Tuning the in-plane stress of TaP (I4_1md) through the biaxial strain in the (100) plane

We searched for the biaxial strain in the (100) plane that gave TaP (I4_1md) an in-plane stress of -12.83 GPa, within 1.00 GPa. The calculations used MACE-MPA-0 in MACE 0.3.16. We could run the calculations at -3, -1.5, +1.5 and +3 % and at no other settings.

The first run was at +1.5 %. It gave 5.21 GPa. We had a value that was too high. The physics was clear: more stretching needs more tensile stress. So -1.5 % came next. Its result was -6.21 GPa. The linear estimate from the last two runs was about -3.2 %. The nearest setting we could use was -3 %. There the value was -13.12 GPa. This was within the tolerance. The search stopped.